Finding the share of Te replaced by S that gives CrSiTe3 (single layer) a chosen formation energy

For CrSiTe3 (single layer) we are looking for the share of Te replaced by S that gives a formation energy of −0.392 eV/atom, with a tolerance of 0.040 eV/atom. The calculations use SevenNet-l3i5 in SevenNet 0.13.0. The list of possible settings is short: 0, 16.7, 66.7, 83.3 and 100 %. Nothing outside that list can be run.

First we try 66.7 %. The result is −0.482 eV/atom. Too low so far, and one run doesn't tell us the direction. We try 0 % next and get −0.209 eV/atom.

The target lies between the results at 0 % and 66.7 %, so we try 16.7 %, which sits between them. It gives −0.261 eV/atom. We end up with 16.7 % and 66.7 %, two neighbouring settings whose results bracket −0.392 eV/atom without either falling within the tolerance. The closer one is 66.7 %, at −0.482 eV/atom. A straight line between them crosses the target at about 46 %.